This search looked for the biaxial strain in the (001) plane at which MoAs (Pnma) had an in-plane stress of −1.73 GPa, within 0.30 GPa. All runs used CHGNet 0.3.0 in the chgnet package. Runs could be carried out only at -2, -1, +1 and +2 %.

A first run was made at +2 %. It gave 1.55 GPa. The value at that point was too high. Since more stretching needs more tensile stress, the next run used −1 %, which gave −0.97 GPa. From the last two runs, a linear estimate placed the target near −1.9 %. We used the closest available setting, −2 %, and obtained −2.31 GPa. The results for −2 % and −1 % lay on opposite sides of −1.73 GPa, and these two settings are next to each other in the list, so no further setting was left to try. Neither result was within the tolerance. The closest was −2 %, giving −2.31 GPa, and a straight-line estimate between them came to about −1.6 %.